The search concerns which of 14 crystals that contain lithium has a formation energy of -1.097 eV/atom to within 0.060 eV/atom. Candidates are evaluated one by one using r2SCAN in VASP.

The mean nearest-neighbour distance of each candidate, as known from earlier calculations, is listed in the following table.

```json
[
  {"candidate": "LiAlSe2 (Pna2_1)", "mean nearest-neighbour distance (Å)": 2.425},
  {"candidate": "LiBeAs (P6_3/mmc)", "mean nearest-neighbour distance (Å)": 2.413},
  {"candidate": "LiAgO (P4/mmm)", "mean nearest-neighbour distance (Å)": 2.075},
  {"candidate": "BaLiTiNbO6 (F-43m)", "mean nearest-neighbour distance (Å)": 2.141},
  {"candidate": "LiSnP (P4/nmm)", "mean nearest-neighbour distance (Å)": 2.470},
  {"candidate": "Li3Fe3PdO8 (R-3m)", "mean nearest-neighbour distance (Å)": 2.044},
  {"candidate": "LiAg2Pb (Heusler)", "mean nearest-neighbour distance (Å)": 2.940},
  {"candidate": "Li8I7Cl (Fm-3m)", "mean nearest-neighbour distance (Å)": 2.909},
  {"candidate": "Li2Ga2TeS3 (C2)", "mean nearest-neighbour distance (Å)": 2.370},
  {"candidate": "LiCu4S4 (P-3m1)", "mean nearest-neighbour distance (Å)": 2.260},
  {"candidate": "LiCu2SbS4 (I-42m)", "mean nearest-neighbour distance (Å)": 2.326},
  {"candidate": "Li2GaInS4 (I-42m)", "mean nearest-neighbour distance (Å)": 2.343},
  {"candidate": "LiGa2Ni (Heusler)", "mean nearest-neighbour distance (Å)": 2.529},
  {"candidate": "Li2TlAg (Heusler)", "mean nearest-neighbour distance (Å)": 2.833}
]
```

Among crystals that contain lithium, a higher formation energy has mostly been found together with a larger mean nearest-neighbour distance in earlier work. The selection is guided accordingly.

The first candidate, LiSnP, yields a formation energy of -0.104 eV/atom. The value exceeds the target, so a candidate with a smaller mean nearest-neighbour distance is chosen. For BaLiTiNbO6 (2.141 Å), -3.055 eV/atom is obtained. The target is estimated at a mean nearest-neighbour distance of about 2.359 Å by a straight line through the last two points, and Li2Ga2TeS3, with 2.370 Å, is the closest remaining choice. It gives -1.069 eV/atom. The target of -1.097 eV/atom is thus met by this crystal, and no further candidates were examined.